Target band gap in crystals of three elements

Goal: find, among 11 crystals of three elements, a crystal whose band gap is within 0.100 eV of 2.491 eV. The band gap of each candidate is calculated separately with r2SCAN in VASP. Lattice parameters and atomic positions were fixed at the values from a PBEsol relaxation.

Already available is the mean atomic mass of every candidate, as shown below.

| candidate | structure | mean atomic mass (u) |
|---|---|---|
| NaNiF3 | Cmcm | 28 |
| LiNbO3 | Pna2_1 | 30 |
| Mg4Sb2O | I4/mmm | 51 |
| LiAuSe | P4/mmm | 94 |
| AlCuPt2 | P4/mmm | 120 |
| MgTiO3 | R-3c | 24 |
| RuBiO3 | R3m | 72 |
| NiPtSi2 | Pmn2_1 | 77 |
| WGeO5 | Cm | 48 |
| Mg5SeS4 | R3m | 33 |
| NaMnAs | P4/nmm | 51 |

Within crystals of three elements, earlier results link a higher mean atomic mass to a smaller band gap in most cases. Candidates are chosen with this in mind.

1. The first candidate is MgTiO3, with a band gap of 2.871 eV.
2. Above target, so the search moves to Mg5SeS4, with a higher mean atomic mass (33 u), and obtains 3.455 eV.
3. The result for Mg5SeS4 moved away from the target, against the rule of thumb, so the mean atomic mass is not all that counts. The search continues. To bring the value down, Mg4Sb2O is chosen for its higher mean atomic mass of 51 u. It yields 0.580 eV.
4. To bring the value up, WGeO5 is chosen for its lower mean atomic mass of 48 u. It yields 2.445 eV.

With this result the crystal in question is found, after four runs.